We're searching for the pressure that gives SnO (Pmn2_1) a band gap of 1.23 eV, plus or minus 0.01 eV, by running LDA (VWN) in FLEUR MaX-R8.1 at several settings. Just so it's clear, the relaxation of the structures was done earlier, with rVV10. The set of possible runs is limited to 0, 1, 2 and 3 GPa.

At 0 GPa, the first calculation comes out at 1.41 eV. So the opening run was at the edge of the range, and it gave too high a value. There is no room to go further out, which means every remaining candidate is on one side. We take 2 GPa next and get 1.23 eV. This is close enough to the target of 1.23 eV, and we can stop.